Determination of the biaxial strain in the (100) plane that gives MgZnCl4 (C2/m) a prescribed strain normal to the plane

The aim is to establish the biaxial strain in the (100) plane for which the strain normal to the plane of MgZnCl4 (C2/m) lies within 0.1 % of −1.2 %. To this end, runs at several settings were made with PBEsol+D3 in SIESTA 5.4.2. Calculations can be performed only at the following settings: -1.6, -0.8, +0.8 and +1.6 %.

At −0.8 %, the starting point, the result is 0.6 %. The next run uses +0.8 % and gives −0.7 %. This setting was chosen because the value so far was too high, and a crystal that is stretched in a plane usually gets thinner across it. On a linear estimate from the preceding two runs, the target should be met near +1.42 %. The next run is at +1.6 %, the nearest setting available, and gives −1.2 %. The result is thus close enough to the target, and the search is complete after three runs.